Search among gallium vacancies for a given defect formation energy

We seek, among 11 gallium vacancies, one whose defect formation energy is 1.9 eV within 0.3 eV, calculating the defect formation energy of one candidate at a time with PET-OMat-S in UPET 0.3.1. The outward shift of the neighbours of each candidate is known from earlier calculations:

| candidate | crystal structure | defect | mean outward shift of neighbours (Å) |
|---|---|---|---|
| GaN | zinc blende | Ga vacancy, cell of 31 atoms | 0.2 |
| Ga2CdS4 | I-4 | Ga vacancy (site 2 of 2), cell of 34 atoms | 0.0 |
| Al3Ga2Sb4As | R3m | Ga vacancy (next to 4 Sb), cell of 29 atoms | −0.3 |
| AlGa2InO6 | R3 | Ga vacancy (site 2 of 2), cell of 39 atoms | 0.2 |
| GaIn2P3 | Imm2 | Ga vacancy, cell of 29 atoms | −0.1 |
| Ga3SbAs2 | P3m1 | Ga vacancy (site 2 of 6), cell of 35 atoms | −0.1 |
| Ga6Sb3As2P | Pm | Ga vacancy (site 5 of 6), cell of 23 atoms | −0.2 |
| Ga3AsP2 | P3m1 | Ga vacancy (next to 4 P), cell of 23 atoms | −0.1 |
| AlGa2As3 | P3m1 | Ga vacancy (site 1 of 4), cell of 35 atoms | −0.2 |
| AlGaO3 | Cm | Ga vacancy (6-fold site), cell of 29 atoms | 0.2 |
| ScGaN2 | P3m1 | Ga vacancy, cell of 35 atoms | 0.3 |

Trend for gallium vacancies from earlier results: larger outward shift of the neighbours, mostly higher defect formation energy. The candidates are chosen accordingly.

Run 1, the Ga vacancy in GaN: 6.2 eV. The result exceeds the target. Next: the Ga vacancy in GaIn2P3, whose outward shift of the neighbours is smaller (−0.1 Å). Result: 4.3 eV. Too high. Next candidate, smaller in outward shift of the neighbours: the Ga vacancy in Al3Ga2Sb4As (−0.3 Å), with 2.1 eV. This meets the target of 1.9 eV, so the search ends with this crystal.